At which share of Te replaced by S does the lattice parameter a of Sc2GeTe4 (I-4m2) come to 5.626 Å? We accept results within 0.006 Å. The calculations use LDA in VASP 6.6.1. The runs are limited to 0, 25, 50, 75 and 100 %.

We begin with a run at 0 %. It gives 5.776 Å. The search started at one end of the range, and the result was too high. That leaves only the settings on one side. I chose 50 % for the next run. The result was 5.609 Å.

The target lies between the results at 0 % and 50 %. So the next run is at 25 %, between the two. It gives 5.624 Å. That is close enough to the target of 5.626 Å. The search stops here. If we interpolate between the runs, the value would be exactly 5.626 Å at about 24.7 %.